We search among 15 crystals of space group R3m that contain selenium for one whose volume per atom equals 28.6 Å³ to within 0.5 Å³. Each candidate is calculated in turn, using PET-MAD-S 1.6+D3(BJ) in UPET 0.3.1. The mean atomic mass is already known for every candidate, and the table below lists it.

```
candidate    mean atomic mass (u)
Cd3Hg2Se2S3                  99.3
Bi2Sb2Se3S3                  99.5
ZnPbSe2                     107.6
MgZn4SeS4                    49.3
InBiTeSe2                   121.9
MoSeS                        69.0
Cd4Te3Se                    113.9
Bi4Te5Se                    155.3
Sb2TeSeS                     96.4
Bi4TeSe5                    135.8
MoSe2                        84.6
Zn2Cd3Se2S3                  72.2
Mg5Se2S3                     37.6
ZnCdSeS                      72.2
GaInSeS                      73.9
```

Among crystals of space group R3m that contain selenium, a higher mean atomic mass has mostly gone together with a larger volume per atom in earlier results, and the search uses this to decide which candidate to try. The first candidate is Cd4Te3Se, and its volume per atom comes out as 33.0 Å³. Since the value lies above the target, we turn to a crystal with a lower mean atomic mass, namely MoSe2 with 84.6 u, and obtain 20.6 Å³. A straight line through the last two results puts the target at a mean atomic mass of about 103.5 u. Of the candidates left, Bi2Sb2Se3S3 comes nearest, at 99.5 u, and it gives 26.5 Å³. Drawing a straight line through the two latest results, we expect the target near a mean atomic mass of 104.8 u. The closest remaining candidate is ZnPbSe2 (107.6 u), which yields 28.8 Å³. With that, the search is over, since this crystal matches the target within the tolerance after four runs.